Which of 12 crystals of three elements has a net spin moment per atom of 0.13 μB, within 0.03 μB? The net spin moment per atom is calculated with vdW-DF-C09 in SIESTA, one candidate at a time. The structures used here had been relaxed beforehand with a different method, PBE.

From previous calculations, the density of states near the Fermi level of every candidate is known. The table lists them.

```
candidate  structure  DOS within 0.2 eV of the Fermi level (states/eV per atom)
FeNiAu2       P4/mmm                                                      1.346
FeNiPt2       P4/mmm                                                      0.870
CoPdPt          I4mm                                                      0.995
VPdSi          P-62m                                                      0.836
FeNiB2         I-4m2                                                      0.632
Sr2RuO4       I4/mmm                                                      0.505
HfV2O6          C222                                                      0.253
Rb2RuF6        P-3m1                                                      0.811
VRuSi          P-62m                                                      1.129
MnNiH4          Cmmm                                                      0.213
Mg3CuO4         C2/m                                                      0.355
LiFeAs        P4/nmm                                                      0.597
```

Earlier results for crystals of three elements show that those with a higher density of states near the Fermi level mostly have a larger net spin moment per atom, which helps guide the choice.

1. The first candidate is Sr2RuO4, with a net spin moment per atom of 0.00 μB.
2. Below target. Next is FeNiB2, chosen for its higher density of states near the Fermi level (0.632 states/eV per atom), and it gives 0.25 μB.
3. The last two results, taken on a straight line, suggest a density of states near the Fermi level of roughly 0.571 states/eV per atom. Nearest to that among the rest is LiFeAs (0.597 states/eV per atom), giving 0.10 μB.

This is the crystal we were looking for, found after three runs.